# Targeting a given volume per atom within crystals of space group Cm that contain phosphorus

The candidates are 16 crystals of space group Cm that contain phosphorus, and the target is a volume per atom of 23.734 Å³, within 0.300 Å³. Calculations with PBE+D3 in CP2K treat them one at a time.

The search can draw on the mean atomic mass, which is known for every candidate:

| candidate | mean atomic mass (u) |
|---|---|
| Al4In8SbAsP10 | 63.9 |
| Ga4SbAs2P | 72.7 |
| Al5In3Sb4As2P2 | 73.6 |
| AlGa6InAs6P2 | 67.0 |
| Al7InSb4As2P2 | 62.7 |
| In3AsP2 | 80.2 |
| Al3AsP2 | 36.3 |
| AlIn2AsP2 | 65.6 |
| Al5InAs2P4 | 43.6 |
| Al3In5Sb4As2P2 | 84.6 |
| In2AsP | 83.9 |
| Al4SbAs2P | 51.3 |
| Ga6Sb5P | 88.2 |
| GaIn4Sb3AsP | 100.0 |
| Al2GaAs2P | 50.8 |
| Al2InAs2P | 58.3 |

Earlier results for crystals of space group Cm that contain phosphorus show that those with a higher mean atomic mass mostly have a larger volume per atom, and this guides the choice of candidates.

Ga6Sb5P comes first and gives 28.081 Å³. This is too high, so a crystal with a lower mean atomic mass is next: Al2InAs2P, with 58.3 u. It gives 23.969 Å³. This crystal is the one sought, which ends the search after two runs.